# Search over pressure for a prescribed band gap of Al6Sb2As3P (Cm)

The aim here is to find the pressure for which Al6Sb2As3P (Cm) has a band gap of 0.994 eV, to within 0.020 eV. Calculations were carried out with VASP at the r2SCAN+rVV10 level. Structural relaxation had been carried out with PBE before the present calculations. Runs are available at 0, 2, 4 and 8 GPa and at no other settings.

The first run, at 0 GPa, gives 1.084 eV. Since the first run was made at an extreme setting and the value obtained was too high, the remaining settings all lie on one side. Of these, 4 GPa is the next, and it gives 0.915 eV. A linear estimate based on the last two points places the target near 2.1 GPa. We therefore ran at 2 GPa, the closest setting available, and obtained 0.997 eV. As this falls within the tolerance, the search stops, having taken three runs in total.